Finding a crystal with a given band gap among sheets that contain indium

Here the question is which of 11 sheets that contain indium reaches a band gap of 2.0 eV within 0.1 eV, answered by calculating one candidate at a time with MS2 in GPAW 26.7.0. From earlier calculations, the mean nearest-neighbour distance is already known for every candidate. These values are collected below.

| candidate | mean nearest-neighbour distance (Å) |
|---|---|
| InSbSe3 | 2.75 |
| ScInTeSe2 | 2.76 |
| GaIn3S4 | 2.45 |
| GaInSe2 | 2.56 |
| GaInTe2 | 2.67 |
| GaIn3Se4 | 2.57 |
| GaIn3Te4 | 2.71 |
| InGeBiTe4 | 2.93 |
| InS | 2.52 |
| Ga3InS4 | 2.37 |
| InBiPBr | 2.82 |

Earlier results for sheets that contain indium show that those with a larger mean nearest-neighbour distance mostly have a smaller band gap. This trend guided the choice of candidates.

First in line is Ga3InS4, yielding 2.6 eV.

Too high. A crystal with a larger mean nearest-neighbour distance is chosen, InS (2.52 Å), and gives 2.3 eV.

Joining the last two results by a straight line gives an estimated mean nearest-neighbour distance of about 2.67 Å, and GaInTe2, with 2.67 Å, is the closest candidate left. Its result is 1.6 eV.

A linear estimate from the last two results places the target near a mean nearest-neighbour distance of 2.58 Å, so GaIn3Se4, at 2.57 Å the closest among those left, is calculated next. It yields 2.0 eV.

This crystal is therefore the one sought, and the search ends here.